Calculations with r2SCAN+SOC in the unnamed code are made one candidate at a time, to find which of 10 crystals of two elements has a Debye temperature of 563 K, within 20 K. Each candidate's mean nearest-neighbour distance has been calculated before, and the values are listed below.

<table>
<tr><th>candidate</th><th>structure</th><th>mean nearest-neighbour distance (Å)</th></tr>
<tr><td>Si4Sn</td><td>C2/m</td><td>2.3928</td></tr>
<tr><td>CdTe</td><td>wurtzite</td><td>2.8393</td></tr>
<tr><td>LuIn3</td><td>Cu3Au type</td><td>3.2225</td></tr>
<tr><td>NbZn2</td><td>cubic Laves</td><td>2.6433</td></tr>
<tr><td>NbN</td><td>rock salt</td><td>2.2056</td></tr>
<tr><td>HfN</td><td>rock salt</td><td>2.2617</td></tr>
<tr><td>CdSe</td><td>wurtzite</td><td>2.6546</td></tr>
<tr><td>ZrIr3</td><td>Cu3Au type</td><td>2.7968</td></tr>
<tr><td>Li7Sn2</td><td>Cmmm</td><td>2.7316</td></tr>
<tr><td>SnSe</td><td>rock salt</td><td>3.0065</td></tr>
</table>

A useful pattern holds for crystals of two elements in earlier results: a larger mean nearest-neighbour distance mostly comes with a lower Debye temperature.

A calculation for CdTe opens the search and yields 158 K. To bring the value up, a crystal with a smaller mean nearest-neighbour distance is chosen: NbN, at 2.2056 Å. It gives 594 K. Joining the last two results with a straight line points to a mean nearest-neighbour distance of roughly 2.2507 Å. That makes HfN, with 2.2617 Å, the next choice. It returns 506 K. In the end, no crystal turned up. Between 2.2056 Å and 2.2617 Å is where the mean nearest-neighbour distance of the sought crystal ought to fall, according to both the rule behind the search and the values obtained so far, but every candidate not yet tried lies outside that band. The best near miss was NbN, at 594 K.